Among 10 point defects in crystals that contain magnesium, one with a maximum gap near the Fermi level of 3.8 eV within 0.1 eV is sought. Each candidate is calculated separately using r2SCAN in the unnamed code.

The following table gives the distance to the site's neighbours of every candidate. These values come from earlier calculations.

```
candidate	crystal structure	defect	mean distance to neighbours (Å)
Mg3ZnO4	Pm-3m	Ga-doped, cell of 32 atoms	2.13
MgIn2S4	spinel	Na-doped, cell of 28 atoms	2.61
MgSiN2	Pna2_1	Sb-doped, cell of 32 atoms	2.41
MgSnO3	R-3	25% Al	1.94
Mg2SiSnO6	R3	Ge-doped, cell of 70 atoms	1.91
Mg2AlAgTe4	I-42m	Zn-doped, cell of 40 atoms	2.65
MgZn2Te3	Cm	25% Al	2.67
MgHgTe2	I-42d	As-doped, cell of 40 atoms	2.57
MgCdSn2O6	R3	Nb-doped, cell of 40 atoms	2.02
MgCu2GeTe4	I-42m	Hg-doped, cell of 40 atoms	2.83
```

Among point defects in crystals that contain magnesium, a larger distance to the site's neighbours has mostly gone together with a smaller maximum gap near the Fermi level in earlier results, and the choice was made accordingly. The first candidate is Zn-doped Mg2AlAgTe4, with a maximum gap near the Fermi level of 2.3 eV. Because the result is too low, Sb-doped MgSiN2 is calculated next, as its distance to the site's neighbours of 2.41 Å is smaller. It gives 1.0 eV. Contrary to the rule of thumb, Sb-doped MgSiN2 gives a value further from the target, so distance to the site's neighbours is not the only factor. Because the result is too low, Ge-doped Mg2SiSnO6 is calculated next, as its distance to the site's neighbours of 1.91 Å is smaller. It gives 4.4 eV. A straight line through the last two results puts the target at a distance to the site's neighbours of about 2.00 Å. Of the candidates left, Nb-doped MgCdSn2O6 comes nearest, with 2.02 Å, and it gives 2.5 eV. A straight line through the last two results puts the target at a distance to the site's neighbours of about 1.94 Å. Of the crystals left, MgSnO3 with 25% Al comes nearest, at 1.94 Å, and gives 3.8 eV. This is the crystal being searched for, and the search ends after five runs.